Among 12 tantalum-doped crystals that contain nitrogen, we look for one with a substitution energy of −1.77 eV, within 0.10 eV, calculating the substitution energy with r2SCAN in the unnamed plane-wave code for one candidate at a time. We start from the change in volume per atom values of the candidates, which earlier calculations have already provided.

```
candidate  crystal structure                      defect  change in volume (%)
Nb5C2N3                   Cm  Ta-doped, cell of 30 atoms                −0.045
Zr2Ti3N5                R-3m  Ta-doped, cell of 40 atoms                −0.723
NbVN2                   Pmm2  Ta-doped, cell of 32 atoms                 1.518
Zr2NbC2N               P-3m1  Ta-doped, cell of 24 atoms                −0.163
NbN                  WC type  Ta-doped, cell of 36 atoms                −0.032
InN                 wurtzite  Ta-doped, cell of 36 atoms                 0.612
ZrHfN                 Pmn2_1  Ta-doped, cell of 24 atoms                −1.373
Hf4TiC2N3                R3m  Ta-doped, cell of 30 atoms                −0.921
Hf5TiN6                P-3m1  Ta-doped, cell of 48 atoms                −0.404
PaN                rock salt  Ta-doped, cell of 54 atoms                −1.326
WMo7N8                  Pmm2  Ta-doped, cell of 32 atoms                 0.458
Hf5N4                   R-3m  Ta-doped, cell of 36 atoms                −0.507
```

Among tantalum-doped crystals that contain nitrogen, a larger change in volume per atom has mostly gone together with a lower substitution energy in earlier results. This trend guides which candidate we try next.

The first candidate is Ta-doped Zr2NbC2N, with a substitution energy of −0.13 eV. Since the value is too high, the next candidate should have a larger change in volume per atom. We chose Ta-doped InN, with 0.612 %, and found −1.77 eV. This is close enough to −1.77 eV to satisfy the tolerance, and we take this crystal as the result.